Target: a volume per atom of 18.1 Å³ for Cs2Li2SiO4 (P-1), within 0.1 Å³. The setting varied is share of Li replaced by Na, and each run uses MACE-MPA-0 in MACE. The available settings are limited to 0, 25, 50, 75 and 100 %.

The first run, at 100 %, gives 19.4 Å³. Too high at the first, end-of-range setting. That leaves settings on one side only. The next, 50 %, gives 18.2 Å³. This is within the tolerance, so the search ends.